Using WC in PySCF, we calculate the band gap of 12 crystals that contain hafnium one by one until a value of 3.52 eV, within 0.10 eV, is found. Relaxation of the crystal structures had been carried out earlier, with r2SCAN. As a guide, the known values of the mean atomic mass are listed below for each candidate.

```
candidate         structure  mean atomic mass (u)
HfGeO3                  R3m                  59.8
HfSnO3     cubic perovskite                  69.0
SrHfO3     cubic perovskite                  62.8
Hf2GeN4               P-3m1                  69.4
HfSnO3                  R3m                  69.0
HfN               rock salt                  96.2
HfPbO3     cubic perovskite                  86.7
ZrHf3N4               Pm-3m                  85.3
HfGeO3     cubic perovskite                  59.8
Hf2CN4                P-3m1                  60.7
ZrHfN2               P4/mmm                  74.4
HfO2               fluorite                  70.2
```

Among crystals that contain hafnium, a higher mean atomic mass has mostly gone together with a smaller band gap in earlier results, and the choice of candidates is guided by this. The first candidate is HfN, with a band gap of 0.00 eV. This is too low, so a crystal with a lower mean atomic mass comes next: HfSnO3 (cubic perovskite), whose mean atomic mass is 69.0 u. It gives 1.72 eV. Because this is too low, the search moves to HfGeO3 (R3m), a crystal with a lower mean atomic mass of 59.8 u. Its result is 3.55 eV. The search thus ends with this crystal, which meets the target within the tolerance.